## Screening densities of states near the Fermi level of crystals that contain lanthanum

Which of 8 crystals that contain lanthanum has a density of states near the Fermi level of 0.42 states/eV per atom, within 0.02 states/eV per atom? Candidates are calculated one at a time with r2SCAN in VASP 6.6.1. Structures were relaxed beforehand with PBE.

The mean atomic mass of each candidate is already known and is listed below.

```
candidate	mean atomic mass (u)
CaLaFe2O6 (Fm-3m)	38.67
LaC2 (I4/mmm)	54.31
La2AlAg5 (R-3m)	105.52
La2InNi2 (P4/mbm)	102.01
SrLaBi (I4/mmm)	145.17
LaNi2Si2 (I4/mmm)	62.49
LaTiAl2O6 (P4/mmm)	33.67
LaZn2Si2 (Imm2)	65.17
```

Among crystals that contain lanthanum, a higher mean atomic mass has mostly gone with a higher density of states near the Fermi level in earlier results, so the choice is made with that in mind. Starting with CaLaFe2O6, the result is 0.24 states/eV per atom. Since this falls short, a candidate with a higher mean atomic mass is chosen: LaZn2Si2 (65.17 u), which returns 0.25 states/eV per atom. Below target, so the next pick is La2InNi2, whose mean atomic mass, 102.01 u, is higher. Result: 0.66 states/eV per atom. Search closed without a result. The target was 0.42 states/eV per atom, and from the completed runs and the search rule the mean atomic mass needed falls between 65.17 u and 102.01 u. For the candidates still untried, every mean atomic mass lies outside that range. LaZn2Si2's result of 0.25 states/eV per atom came closest.